Finding the biaxial strain in the (100) plane that sets the band gap of Si2GeN4 (Pm)

Worked exercise: using HSE06@PBE in GPAW, determine the biaxial strain in the (100) plane for which the band gap of Si2GeN4 (Pm) equals 5.47 eV to within 0.01 eV. The crystal structures had been relaxed beforehand with PBEsol. The calculations can be carried out only at the following settings: -3, -2, -1 and 0 %.

The first run, at 0 %, gives 5.23 eV. With the first run made at a limit of the range and its value too low, settings on only one side are left for consideration. -2 % is selected next. The result is 5.44 eV.

We moved in the right direction but fell short, and the next run is therefore at -3 %. It yields 5.47 eV. This lies within the tolerance, so we are finished after three runs.

The table that follows lists each run in turn, in the order in which it was made.

```
strain (%),band gap (eV)
0,5.23
-2,5.44
-3,5.47
```